**Searching among crystals that contain palladium for a given minimum direct gap**

The problem is to find which of 10 crystals that contain palladium has a minimum direct gap of 1.8 eV, within 0.1 eV. The minimum direct gap is calculated with G0W0@PBE in VASP 6.6.1, for one candidate at a time. All structures entered the calculations in the form obtained from an earlier relaxation with PBEsol. The mean atomic mass of each candidate is already known and is listed below.

| candidate | structure | mean atomic mass (u) |
|---|---|---|
| HfPdGe | half-Heusler | 119 |
| Cs2PdCl6 | Fm-3m | 65 |
| TiPdSn | half-Heusler | 91 |
| Li2PdH4 | I4/mmm | 18 |
| ZrTiPd2Sn2 | P-4m2 | 98 |
| K2PdS2 | Immm | 50 |
| HfPdSn | half-Heusler | 135 |
| HfPdSi | half-Heusler | 104 |
| HfPdPb | half-Heusler | 164 |
| K2PdSe2 | Immm | 69 |

Since earlier results for crystals that contain palladium show that a higher mean atomic mass mostly accompanies a smaller minimum direct gap, we let the mean atomic mass guide the choice. The first calculation, for K2PdS2, yields a minimum direct gap of 3.0 eV. As the result is too high, we proceed to HfPdSi, whose mean atomic mass of 104 u is higher. The calculation gives 2.0 eV. The last two results suggest, on a straight line, a mean atomic mass of about 115 u. We therefore calculate HfPdGe, whose mean atomic mass of 119 u is the closest remaining, and obtain 2.1 eV. Contrary to the guide, the value for HfPdGe departs from the target. The mean atomic mass does not account for everything, and the search is continued. As the result is too high, we proceed to HfPdSn, whose mean atomic mass of 135 u is higher. The calculation gives 1.9 eV. The value is within the tolerance of the target, and this crystal is the one sought.